# Adjustment of the band gap of BaTe (rock salt) by thickness of a film with (110) faces

The aim is to determine the thickness of a film with (110) faces for which BaTe (rock salt) attains a band gap of 2.18 eV, within a tolerance of 0.06 eV. The calculations are carried out in SIESTA with PBE. Calculations are available only at the following settings: 4.9, 9.8, 14.7 and 19.7 Å.

Starting at 19.7 Å, the value obtained is 1.87 eV.

At the extreme setting used first, the value was too low. This leaves only the settings on one side to be tried. The run at 9.8 Å gives 2.21 eV.

This lies within the tolerance around the target of 2.18 eV, and the search ends after two runs.